At what biaxial strain in the (0001) plane does the volume per atom of LaGaO3 (R-3c) reach 12.01 Å³, to within 0.03 Å³? In this example we answer that question with PET-MAD-S 1.6+D3(BJ) calculations in UPET. We are limited to a fixed set of settings here, namely -1.2, 0, +1.2 and +2.4 %, so no other values can be chosen.

We begin at 0 %, which gives 11.64 Å³. At the moment the value is too low. It helps to recall that stretching a crystal usually gives it more volume. Following this, we choose +2.4 %, and the result is 12.02 Å³. That falls within the tolerance, and the search is complete.